The question here is what biaxial strain in the (0001) plane brings the mean nearest-neighbour distance of Sc3InN4 (R-3m) to 2.266 Å, within 0.002 Å. Runs with PBE in VASP are used to find it. The data set contains runs for -0.8, 0, +0.8 and +1.6 %, and for no other settings.

A first run is made at 0 %. It gives 2.270 Å. We know that stretching a crystal usually moves its atoms apart. With the value so far too high, the next run is placed at −0.8 %. It gives 2.260 Å. No setting meets the tolerance. The target of 2.266 Å lies between the results for −0.8 % and 0 %, which are neighbouring settings, but neither result is close enough. The closest is 0 %, with 2.270 Å. A straight line between the two results reaches 2.266 Å at about −0.32 %.